Our task is to find the biaxial strain in the (111) plane at which ReO3 (ReO3 type) has a product of resistivity and mean free path of 12.72 ×10⁻¹⁶ Ω m², within 0.02 ×10⁻¹⁶ Ω m². Calculations with r2SCAN, run in the unnamed code, will answer it. Only the settings -3, -2, -1 and 0 % are open to calculation, and no values in between can be tried.

Starting at 0 %, we find 13.06 ×10⁻¹⁶ Ω m². An extreme setting was used first, and it produced a value above what we want. The search can only go one way from there. The next run, with −1 %, gives 12.79 ×10⁻¹⁶ Ω m². Since we are closer but not yet there, the next run goes further, to −2 %. It gives 12.71 ×10⁻¹⁶ Ω m². This result lies within the tolerance, which completes the search. For exactly 12.72 ×10⁻¹⁶ Ω m², interpolation between the runs suggests a setting of about −1.88 %.